The question is which pressure gives ZrN (rock salt) a density of 7.385 g/cm³, within 0.010 g/cm³. It was answered by calculations with TPSS in VASP 6.6.1. Calculations are available only at the following settings: 0, 2, 4, 6 and 8 GPa.

The search begins at 0 GPa, which gives 7.220 g/cm³. The value so far is too low. Since pressure raises the density, the next setting to try is 4 GPa, which gives 7.330 g/cm³. A straight line through the last two runs reaches the target at about 6.0 GPa. The nearest available setting is 6 GPa, which gives 7.383 g/cm³. The search is finished: the result lies within the tolerance, reached in three runs.